### Biaxial strain in the (001) plane needed to reach a target effective electron mass in Ga2AsP (P-4m2)

At which biaxial strain in the (001) plane does the effective electron mass of Ga2AsP (P-4m2) reach 0.070 mₑ, within 0.003 mₑ? This is answered here by calculations with PBE+D3(BJ) in CP2K. Keep in mind that runs exist only for -4.5, -3, -1.5 and 0 %, so the answer must be one of these settings.

Run one is made at 0 %. It gives 0.064 mₑ. Run one used an extreme setting and fell short of the target. With only one direction left to try, -3 % came next and gave 0.350 mₑ. The results at -3 % and 0 % bracket the target. A run at -1.5 %, in between, gives 0.071 mₑ. This meets the target within the tolerance, and the search stops after three runs.